We have 9 crystals of space group I-4m2 and want the one whose Young's modulus is 106.7 GPa, within 6.0 GPa. Each candidate gets its own PBEsol calculation in VASP, one after another.

From earlier calculations we already know the mean nearest-neighbour distance of each candidate, which is listed here:

```
candidate   mean nearest-neighbour distance (Å)
AlB2P3                                     2.06
Ga3SbP2                                    2.42
GaIn2Sb2P                                  2.62
Zn2HgTe2Se                                 2.59
AlB2As3                                    2.16
TaSi2C3                                    1.93
AlB2Sb3                                    2.36
AlB2N3                                     1.65
Al5As4P                                    2.44
```

What guides the choice is a trend in earlier results for crystals of space group I-4m2: where the mean nearest-neighbour distance is larger, the Young's modulus is mostly lower. The first candidate is AlB2N3, with a Young's modulus of 535.7 GPa. The value lies above the target. A crystal with a larger mean nearest-neighbour distance should help, so Zn2HgTe2Se (2.59 Å) is next, giving 54.3 GPa. Drawing a straight line through the last two points, the target should sit near a mean nearest-neighbour distance of 2.49 Å. The closest remaining candidate is Al5As4P, at 2.44 Å, which gives 103.3 GPa. That matches the target of 106.7 GPa, so this is the crystal the search was after.